## Finding a crystal with a chosen effective electron mass among crystals that contain magnesium

The effective electron mass should be 0.308 mₑ, within 0.020 mₑ. Candidates: 12 crystals that contain magnesium, calculated in turn with PBEsol in the unnamed plane-wave code.

Known minimum direct gaps of the candidates, from earlier calculations:

```
candidate       structure  minimum direct gap (eV)
Lu2MgHfO6              R3                    4.478
Mg2C         antifluorite                    1.480
CaMg3Se4               Cm                    2.396
Ca3MgC4N8            R-3m                    3.742
KMgScN2             P-4m2                    2.411
MgCd3Te2Se2          P3m1                    0.483
MgPb5Te3Se3          P3m1                    1.080
Ca2MgO3             P-3m1                    4.374
MgHg2S3              Imm2                    0.536
MgHfAl2O6              R3                    5.125
MgAlInO4              R3m                    2.792
CaMg2N2             P-3m1                    2.132
```

For crystals that contain magnesium, earlier results link minimum direct gap and effective electron mass: where the minimum direct gap is larger, the effective electron mass is mostly larger as well. This sets the order of the search.

Starting with Lu2MgHfO6: 0.423 mₑ. Above target. Next is Ca3MgC4N8, with a smaller minimum direct gap of 3.742 eV: 0.600 mₑ. Ca3MgC4N8 does not follow the trend in minimum direct gap and moves away from the target. Proceeding with the remaining candidates. To bring the value down, Mg2C is chosen for its smaller minimum direct gap (1.480 eV). Result: 0.257 mₑ. Linear estimate: target near minimum direct gap 1.816 eV. CaMg2N2, at 2.132 eV, is closest among those left and gives 0.217 mₑ. CaMg2N2 went the wrong way despite its minimum direct gap, so the minimum direct gap alone does not decide. Continuing. To bring the value up, MgAlInO4 is chosen for its larger minimum direct gap (2.792 eV). Result: 0.301 mₑ. This crystal matches the target within the tolerance, which ends the search after five runs.